For BiFeO3 (R3c), we looked for the biaxial strain in the (0001) plane at which the minimum optical phonon frequency was 85.11 cm⁻¹, give or take 0.50 cm⁻¹. We ran r2SCAN in the unnamed code at one setting after another. We could only run calculations at -3, -2, -1 and 0 %, so we limited the search to these settings.

The first run, at 0 %, gave 81.48 cm⁻¹. We had started at one end of the range, and the result there was already too low. Because no setting lay further out on that side, the search could only continue in the other direction. The next run used −2 % and returned 88.95 cm⁻¹. A straight line through the last two runs reached the target at about −1.0 %. The nearest setting available was −1 %, which gave 85.06 cm⁻¹. That met the target: at −1 % the value was 85.06 cm⁻¹. We needed three runs in total to reach 85.11 cm⁻¹.